We ask at which share of B replaced by Al the mean nearest-neighbour distance of BN (zinc blende) reaches 1.84 Å, within 0.03 Å. PBEsol calculations in VASP answer this. Calculations are available only at 0, 25, 50, 75 and 100 %.

We start at 25 %. This gives 1.64 Å.

This falls short of the target. A single run gives no direction. At 0 %, the result is 1.56 Å.

This step went in the wrong direction. At 75 %, on the other side, the result is 1.74 Å.

Still short of the target. A run further on, at 100 %, yields 1.90 Å.

Results for 75 % and 100 % enclose the target of 1.84 Å. These settings are neighbours, and both miss the tolerance. The best result is 1.90 Å, for 100 %. Interpolating linearly gives an estimate of about 91 %.